## Which of the crystals of three elements has the required volume per atom

Among 11 crystals of three elements, which has a volume per atom of 17.096 Å³, within 0.900 Å³? We calculate the volume per atom for one candidate after another with PBEsol in VASP 6.6.1.

Known values of the mean atomic mass for the candidates are as follows.

```
candidate  structure  mean atomic mass (u)
KLiTe2      P6_3/mmc                  75.3
MgZrO3          Cmcm                  32.7
ZrGe5Sn4         R3m                  92.9
Cd2TeSe         R-3m                 107.8
Na2HgSn        F-43m                  91.3
CsCdBr3     P6_3/mmc                  97.0
Al4Co3Ru       Im-3m                  48.2
Na3BiO4         Cmmm                  42.7
Ag2ClF        P4/mmm                  67.5
GaAu6Si2       P-62m                 145.3
La2NCl3         Ibam                  66.4
```

The choice is guided by a trend seen in earlier results for crystals of three elements: a higher mean atomic mass mostly comes with a larger volume per atom. We begin with MgZrO3 and obtain 11.857 Å³. This is too low, so a crystal with a higher mean atomic mass is tried next: Al4Co3Ru, whose mean atomic mass is 48.2 u. It gives 11.803 Å³. The rule of thumb fails for Al4Co3Ru: its result is further from the target. The mean atomic mass does not account for everything, so the search goes on. Since the result is too low, the next candidate should have a higher mean atomic mass. We take Ag2ClF (67.5 u) and get 17.326 Å³. The search therefore ends with this crystal.